Looking through crystals with the wurtzite structure for a set density

Which of 9 crystals with the wurtzite structure has a density of 5.316 g/cm³, within 0.100 g/cm³? The density is calculated with SevenNet-l3i5 in SevenNet 0.13.0, one candidate at a time. Each candidate comes with a known mean atomic mass:

| candidate | mean atomic mass (u) |
|---|---|
| CuCl | 49 |
| MoN | 55 |
| GePb | 140 |
| BeS | 21 |
| TaAs | 128 |
| BeTe | 68 |
| ZnSe | 72 |
| CdSe | 96 |
| HgS | 116 |

Among crystals with the wurtzite structure, a higher mean atomic mass usually goes with a higher density. The search uses this as a guide. First up is GePb, with a result of 6.965 g/cm³. That is too high, so the next candidate should have a lower mean atomic mass. The choice is HgS, whose mean atomic mass is 116 u. It gives 7.124 g/cm³. The result for HgS moved away from the target, against the rule of thumb. So the mean atomic mass is not all that counts. The search goes on. As the value exceeds the target, a crystal with a lower mean atomic mass is chosen next. This is CdSe, at 96 u, and the result is 5.301 g/cm³. This crystal is the one the search was looking for.